### Finding a target elastic constant C12 among crystals of space group P4mm that contain arsenic

The aim was to find, among 9 crystals of space group P4mm that contain arsenic, one whose elastic constant C12 is 62 GPa to within 4 GPa. I used PET-MAD-S 1.6 in UPET 0.3.1 and calculated one candidate at a time. I start from the formation energies obtained in earlier calculations, which the table below gives for each candidate.

```
candidate,formation energy (eV/atom)
Cu4SbAs,0.0443
AlAg2Ir2As,-0.1968
AlPd2Ir2As,-0.3859
La2AsClF2,-3.1795
CsY2AsC,-0.5245
BaZn2AsP,-0.7287
Ag4SbAs,0.1462
BaSn2AsP,-0.2977
BaCd2AsP,-0.6541
```

Among crystals of space group P4mm that contain arsenic, earlier results show that those with a higher formation energy mostly have a higher elastic constant C12. I used this to guide the choice.

My first calculation was for La2AsClF2. The result is 45 GPa. That is too low, so I turned next to a crystal with a higher formation energy: BaZn2AsP, whose formation energy is -0.7287 eV/atom. It gives 18 GPa. The rule of thumb failed for BaZn2AsP, whose result moved away from the target. The formation energy is not the only factor, so I went on with the search. Since the result is too low, the next candidate has a higher formation energy. I chose Ag4SbAs (0.1462 eV/atom), which gives 62 GPa. This crystal is the one I was looking for.